The aim is to find which of 10 crystals that contain aluminium has a formation energy of -1.03 eV/atom, within 0.02 eV/atom. The formation energy is calculated with PET-OMat-S in UPET, one candidate at a time. For each candidate, the mean nearest-neighbour distance has been computed before. The following table lists these values.

```
candidate   structure  mean nearest-neighbour distance (Å)
YAlCu           P-62m                                2.735
Al6Sb5P            Pm                                2.590
Al5Cu4Pt         C2/m                                2.479
Na2Al2SiGe       P4mm                                2.775
TiAlB4           Pmmm                                1.951
Al3B2N5           R3m                                1.697
Al3Cu12Sn       P-6m2                                2.584
Al3NiW           I4mm                                2.595
Ga3AlAs4        Pm-3m                                2.682
Al6Sb3As2P         Cm                                2.500
```

The search is guided by a trend seen in earlier results for crystals that contain aluminium, where a larger mean nearest-neighbour distance mostly comes with a higher formation energy.

For Al5Cu4Pt, the first candidate, the result is -0.39 eV/atom. To bring the value down toward the target, we move to a smaller mean nearest-neighbour distance with Al3B2N5, whose mean nearest-neighbour distance is 1.697 Å. Its result is -1.04 eV/atom. Al3B2N5 meets the target of -1.03 eV/atom with -1.04 eV/atom, after two runs.